The task is to find the biaxial strain in its plane that brings the electron affinity of WMoSe4 (single layer) to 3.64 eV, within 0.01 eV. Each run is a calculation with PBE+SOC in GPAW 26.7.0. Before these calculations, all structures were relaxed with PBEsol. Only the settings -0.5, 0, +0.5 and +1 % can be computed. Values between them are not available.

We begin at 0 %. The result is 3.66 eV. So far the value is too high. To learn which way to go, we calculate at +0.5 % as well. This gives 3.71 eV. The last step went the wrong way. The next run is at -0.5 %, on the other side. It gives 3.64 eV. The target of 3.64 eV is thus met. The search required three runs.